Share of Co replaced by Ni as a control on the volume per atom of CoSi2 (fluorite)

We search for the share of Co replaced by Ni that brings the volume per atom of CoSi2 (fluorite) to 12.57 Å³, with a tolerance of 0.02 Å³. Each run uses PET-OMAD-S in UPET. The choice of settings is limited to 0, 25, 50, 75 and 100 %.

A first run at 50 % returns 12.66 Å³. The result exceeds the target. A second run at 0 % is needed to see the trend, and it yields 12.50 Å³.

Fitting a straight line to the last two results puts the target near 22 %. The run at 25 %, the nearest setting, gives 12.56 Å³. With 12.56 Å³ at 25 %, the target of 12.57 Å³ is met after three runs.